**Finding the share of O replaced by N at which LiScBi2O7 (C2) reaches a target distance to the site's neighbours**

At which share of O replaced by N does the distance to the site's neighbours of LiScBi2O7 (C2) reach 2.2317 Å, within 0.0060 Å? Runs with PBE in VASP 6.6.1 answer this. Only the settings 0, 4.76, 7.14 and 14.29 % are available for calculation, and no values in between can be run.

The first run, at 7.14 %, gives 2.2138 Å. Since the result is too low and a single run says nothing about direction, 4.76 % is tried next. The result is 2.2129 Å.

That moved away from the target. The next run is on the other side, at 14.29 %, and gives 2.2295 Å. This is within the tolerance. The search is complete after three runs.